This search goes through 15 crystals that contain oxygen to find a mean nearest-neighbour distance of 1.7313 Å within 0.0400 Å. The calculations use WC in Quantum ESPRESSO 7.5, one candidate at a time.

The table gives the known mean atomic mass for every candidate.

```
candidate                 mean atomic mass (u)
IrO2 (rutile)                            74.74
NiBiO3 (R-3c)                            63.13
ScGaCu2O4 (P-3m1)                        38.22
AlO (I4/mmm)                             21.49
GeO2 (P4_12_12)                          34.88
WO3 (ReO3 type)                          57.96
AlInCu2O4 (P2/m)                         41.61
Ba2ZrHfO6 (Fm-3m)                        64.04
Sr2SeO (P4/mmm)                          67.55
La3InO (Pm-3m)                          109.51
InO (I4/mmm)                             65.41
HfSiO4 (I4_1/amd)                        45.10
YAlO3 (cubic perovskite)                 32.78
Ca3SeO2 (P-3m1)                          38.53
Ba2ZrTiO6 (Fm-3m)                        50.97
```

Earlier results are available for crystals that contain oxygen. They show that the mean nearest-neighbour distance mostly rises with the mean atomic mass, so a higher mean atomic mass points to a larger mean nearest-neighbour distance. This guides the selection.

1. Starting with IrO2, the result is 1.9584 Å.
2. The result is above the target. A lower mean atomic mass is chosen next: NiBiO3, with 63.13 u, which gives 2.0166 Å.
3. The rule of thumb fails for NiBiO3, whose result moved away from the target. The mean atomic mass does not account for everything. Since the value is too high, HfSiO4 is taken next for its lower mean atomic mass of 45.10 u. The result is 1.7108 Å.

The result agrees with the target of 1.7313 Å within the tolerance. This crystal is the one looked for.